The task is to find, among 15 crystals that contain copper, a crystal with a minimum direct gap of 1.579 eV, within 0.100 eV. The minimum direct gap is computed for one candidate after another, using HSE06 in VASP 6.6.1. The geometries used here come from an earlier relaxation with r2SCAN. The table below gives the known mean atomic mass of every candidate.

| candidate | structure | mean atomic mass (u) |
|---|---|---|
| CaCu2GeTe4 | I-42m | 94 |
| InCuSeS | P-4 | 72 |
| InCuSi2O6 | R3 | 33 |
| Cu4SiGeS6 | P1 | 46 |
| InCuTe2 | P-4m2 | 108 |
| CuInS2 | P-4m2 | 61 |
| GaCuSeS | P-4 | 61 |
| BaCu2O2 | I4_1/amd | 59 |
| Cu2ZnSnSe4 | I-4 | 78 |
| CaCu2GeSe4 | I-42m | 69 |
| CuPN2 | I-42d | 31 |
| LaCuSe2 | R-3m | 90 |
| BaCuF3 | cubic perovskite | 52 |
| Cu2AgSbS4 | I-42m | 61 |
| CdCu2SnTe4 | I-42m | 109 |

We can use a trend found in earlier results for crystals that contain copper. In these crystals, the minimum direct gap is mostly smaller where the mean atomic mass is higher. That guides our choice. A first calculation for CdCu2SnTe4 yields a minimum direct gap of 0.665 eV. The result falls short of the target. The next candidate should have a lower mean atomic mass. We take CaCu2GeTe4, whose mean atomic mass is 94 u, and obtain 1.536 eV. That is close enough to 1.579 eV. This crystal is our answer.